The question is which of 8 crystals that contain tin has a volume per atom of 11.3 Å³, within 0.5 Å³. I calculated the volume per atom with PBE in the unnamed plane-wave code, one candidate at a time. For each candidate, the mean atomic mass is already available:

```
candidate  structure  mean atomic mass (u)
SnO2          rutile                  50.2
Sr2RuSnO6       I4/m                  49.1
Si3Ge4Sn       P-4m2                  61.7
SnC7           P-43m                  25.3
SiSn2Pb5         R3m                 162.7
SiSn3O8         P2/m                  42.7
Ag3Sn           Pmmn                 110.6
Mn2NiSn         Ama2                  71.8
```

What helps here is that, in earlier results for crystals that contain tin, a higher mean atomic mass has mostly come with a larger volume per atom. So the mean atomic mass can guide which one to check.

I started with Si3Ge4Sn, which gives 23.7 Å³. That's above the target. Next is SnC7, whose mean atomic mass is lower at 25.3 u, and it gives 8.2 Å³. The linear estimate from the last two results is a mean atomic mass of about 32.6 u. SiSn3O8 comes closest among those left, with 42.7 u, and gives 11.4 Å³. SiSn3O8 comes out at 11.4 Å³, which is close enough to 11.3 Å³. The search took three runs.